Screening crystals that contain lithium by elastic constant C44

Which of 14 crystals that contain lithium has an elastic constant C44 of 33.3 GPa, within 2.0 GPa? We calculated the elastic constant C44 for one candidate at a time with MACE-MPA-0 in MACE.

The volume per atom of each candidate is already known from earlier calculations:

```
candidate	structure	volume per atom (Å³)
LiRu2W	Heusler	13.793
LiCrAsBr	P3m1	19.743
LiGa4Fe6	R-3m	13.377
LiTbSn	half-Heusler	24.120
LiAl7	P-6m2	16.429
Li4InAg2Bi	R3m	19.076
Li3Ag3SbAs	P3m1	19.172
LiZnAs	half-Heusler	17.884
Li2ZrMoO6	R3	11.260
CaLiZn2	F-43m	18.897
Li2Ta3MnO8	R3m	11.982
Li5MoAs2N	P4/mmm	13.910
LiLaIn6	P4/mmm	25.535
LiMgPt4	P-6	15.192
```

Earlier results for crystals that contain lithium suggest that the elastic constant C44 is mostly lower where the volume per atom is larger, and the search uses this as a guide. Starting with CaLiZn2, we obtain 5.1 GPa. The value is too low, so the next candidate, Li5MoAs2N, has a smaller volume per atom (13.910 Å³). It yields 36.0 GPa. That is too high, so next is a crystal with a larger volume per atom: LiMgPt4, at 15.192 Å³. It gives 32.0 GPa. That identifies the crystal sought, and no further candidates are needed.